## A search over films with (100) faces for a given ionisation energy

We search 12 films with (100) faces for one whose ionisation energy equals 4.92 eV within 0.10 eV. Each candidate requires a calculation with PBEsol, carried out in GPAW. Earlier calculations give the mean nearest-neighbour distance for each candidate, as shown below.

| candidate | crystal structure | film | mean nearest-neighbour distance (Å) |
|---|---|---|---|
| ZrGeO4(100) | I-4m2 | 3.8 Å | 1.871 |
| NaBiS2(100) | Fdd2 | 9.9 Å | 2.683 |
| AlGa2Sb3(100) | Imm2 | 4.3 Å | 2.607 |
| Al2GaAs3(100) | I-4m2 | 8.0 Å | 2.443 |
| NaAlSi(100) | P4/nmm | 8.2 Å | 2.691 |
| KLaTiO4(100) | P4/nmm | 9.5 Å | 2.100 |
| TaPO5(100) | P4/nmm | 6.5 Å | 1.641 |
| NaNO2(100) | Imm2 | 3.5 Å | 1.518 |
| Sc2GeTe2Se2(100) | Imm2 | 5.6 Å | 2.608 |
| ZrTiO4(100) | Pmn2_1 | 5.8 Å | 1.840 |
| Al2In3As5(100) | Imm2 | 8.4 Å | 2.514 |
| Sr2TiSnO6(100) | I4/m | 11.2 Å | 2.046 |

In earlier results for films with (100) faces, the mean nearest-neighbour distance and the ionisation energy mostly move in opposite directions: a larger mean nearest-neighbour distance goes with a lower ionisation energy. This is used to select the next candidate.

Starting with Al2In3As5(100), the ionisation energy is found to be 5.15 eV. Since the value lies above the target, Sc2GeTe2Se2(100) follows, with its larger mean nearest-neighbour distance of 2.608 Å. It yields 4.72 eV. A straight line through the last two results puts the target at a mean nearest-neighbour distance of about 2.564 Å. Of the remaining candidates, AlGa2Sb3(100) comes nearest (2.607 Å), and it gives 4.96 eV. With this value the target of 4.92 eV is met within the tolerance, and this crystal is taken as the one sought.